**Screening crystals that contain nitrogen by effective hole mass**

Among 9 crystals that contain nitrogen, we look for one with an effective hole mass of 0.13 mₑ, to within 0.01 mₑ. Each candidate is calculated in turn, with rSCAN in VASP. The crystal structures had been relaxed beforehand, using r2SCAN.

The table lists the band gap of each candidate, as known from earlier calculations.

```
candidate   structure  band gap (eV)
GaIn5N6            R3          0.302
ScIn3Bi2N6         C2          0.710
Y3Sc2AlN6          Cm          0.708
Sc3In2N5         Immm          1.410
YSc4AlN6           Cm          0.533
YScAlN3          Imm2          0.949
AlGaIn6N8        P3m1          0.690
YZrNO2           Pmma          1.287
ScGa2In3N6         C2          1.347
```

The choice is guided by earlier results for crystals that contain nitrogen, in which those with a larger band gap mostly have a larger effective hole mass. The first candidate is ScGa2In3N6, and its effective hole mass comes out as 0.62 mₑ. Too high, so we move to a smaller band gap and try GaIn5N6 (0.302 eV), which gives 0.14 mₑ. That matches 0.13 mₑ within the tolerance, so this crystal is our answer.